Calculations with r2SCAN+D3(BJ) in the unnamed code are used to find the biaxial strain in the (10-10) plane at which ZnS (P6_3mc) has a mean nearest-neighbour distance of 2.2826 Å. A deviation of up to 0.0020 Å is accepted. Only -3.6, -2.4, -1.2 and 0 % are possible as settings for the runs.

A first run at 0 % gives 2.3214 Å. The current result is too high, and stretching a crystal usually moves its atoms apart. The search therefore continues with -2.4 %, which gives 2.2948 Å. A linear estimate from the last two runs points to about -3.5 %. The closest setting on offer is -3.6 %. It gives 2.2830 Å. This result is close enough to the target, so no further run is needed.